Among 8 crystals that contain silicon, we look for a density of 1.74 g/cm³ within 0.30 g/cm³, running PW91 calculations in SIESTA for one candidate at a time.

The following table gives the known mean atomic mass for each candidate.

| candidate | mean atomic mass (u) |
|---|---|
| HfTiNb2Si8 (Amm2) | 53.07 |
| Si2GeSn2 (R3m) | 73.24 |
| ZrTiSi2O8 (P-4m2) | 26.94 |
| Hf4WSi5 (R-3m) | 103.82 |
| SiO2 (Fd-3m) | 20.03 |
| Pd2PtIrSi2Ge2 (Pm) | 100.20 |
| SiO2 (P3_121) | 20.03 |
| Ti3Ir3Si2Ge (P-6) | 94.34 |

For crystals that contain silicon, earlier results show that the density mostly rises with the mean atomic mass, with a higher mean atomic mass giving a higher density. This steers the search. For HfTiNb2Si8, the first candidate, we get 5.71 g/cm³. The result is too high, so we move to a crystal with a lower mean atomic mass: SiO2 (Fd-3m), with 20.03 u. It gives 1.89 g/cm³. This is the crystal in question, and the search ends after two runs.